Out of 12 crystals that contain carbon, which one has a density of 2.174 g/cm³ (within 0.400 g/cm³)? To find out, we calculated the density for the candidates one after the other, using rVV10 in Quantum ESPRESSO 7.5.

The table below lists the mean atomic mass of each candidate, which we already know.

| candidate | mean atomic mass (u) |
|---|---|
| Se2C (rutile) | 56.7 |
| H3C4N (P-1) | 8.1 |
| PH20C20S12O4F6 (P-1) | 13.6 |
| CS2 (rutile) | 25.4 |
| TaC (P6_3/mmc) | 96.5 |
| Ti3TaC4 (Pm-3m) | 46.6 |
| SiGe2C (P-6m2) | 46.3 |
| TiWC (P3m1) | 81.2 |
| Zr3CN2 (P-3m1) | 52.3 |
| SiC (P3m1) | 20.0 |
| SiC (rock salt) | 20.0 |
| SiC (zinc blende) | 20.0 |

Our choice was guided by earlier results for crystals that contain carbon, where those with a higher mean atomic mass mostly also have a higher density.

The first candidate is Se2C, and its density comes out as 3.255 g/cm³. The result is too high. Ti3TaC4, with a mean atomic mass of 46.6 u, is a candidate with a lower mean atomic mass, and it gives 7.276 g/cm³. This goes against the rule of thumb: Ti3TaC4 takes us further from the target. Clearly the mean atomic mass does not decide everything, so we continued. Since the result exceeds the target, H3C4N follows, its mean atomic mass being lower at 8.1 u. The result is 1.411 g/cm³. A linear estimate based on the last two results gives a mean atomic mass of about 13.1 u. Of the remaining crystals, PH20C20S12O4F6 is closest at 13.6 u, and its result is 1.929 g/cm³. This crystal fits the target of 2.174 g/cm³, and the search ends after four runs.